We look for the pressure that brings the maximum zone-centre phonon frequency without LO shift of LaAl3Au (I4mm) to 358 cm⁻¹ (tolerance 2 cm⁻¹), using PBEsol in VASP. Runs are possible only at 0, 1.5, 3 and 6 GPa.

A run at 6 GPa opens the search with 382 cm⁻¹.

The first run sits at an end of the available range, and its value is too high. This leaves settings on one side only. The next run uses 3 GPa and gives 367 cm⁻¹.

The linear estimate from the last two runs is about 1.2 GPa. We run at 1.5 GPa, the closest available setting, and get 358 cm⁻¹.

With this result inside the tolerance, the search ends. It takes three runs in all.

The table below lists all runs in the order in which they were made.

```
pressure (GPa),"max. phonon at Γ, no LO shift (cm⁻¹)"
6,382
3,367
1.5,358
```